This entry searches 13 crystals of four elements for one with an effective electron mass of 1.31 mₑ, within 0.06 mₑ. Candidates are calculated one by one with PBEsol+U in VASP. The crystal structures come from an earlier relaxation with PBEsol.

The band gap of each candidate is known from earlier calculations. The table lists them.

| candidate | structure | band gap (eV) |
|---|---|---|
| MgCd3SeS3 | R3m | 1.3 |
| Sr2HfTiO6 | Pmm2 | 2.8 |
| MgZnHgTe3 | Imm2 | 0.7 |
| LuAl2GaO6 | Cm | 3.1 |
| NaLiCo2O4 | R-3m | 2.3 |
| MgZnCd2Se4 | I-4 | 1.2 |
| Sr2NbAlO6 | P4/mmm | 2.3 |
| Zn2Sn2AsP3 | C2 | 0.7 |
| K2LiVS4 | Fddd | 1.8 |
| SrCaZr2O6 | P4/mmm | 3.3 |
| MgZnCd2Te4 | I-4 | 1.3 |
| Sc3Zn2AlO8 | R-3m | 3.4 |
| Zn2AlIn3O8 | R-3m | 1.7 |

In earlier data on crystals of four elements, candidates whose band gap is larger mostly also have an effective electron mass that is larger. The next pick relies on this.

1. Zn2Sn2AsP3 is calculated first. It gives 0.06 mₑ.
2. That is too low. So the next candidate has a larger band gap: Sr2HfTiO6, with 2.8 eV. It gives 1.63 mₑ.
3. That is too high. So the next candidate has a smaller band gap: NaLiCo2O4, with 2.3 eV. It gives 1.31 mₑ.

That matches 1.31 mₑ. Search done after three runs.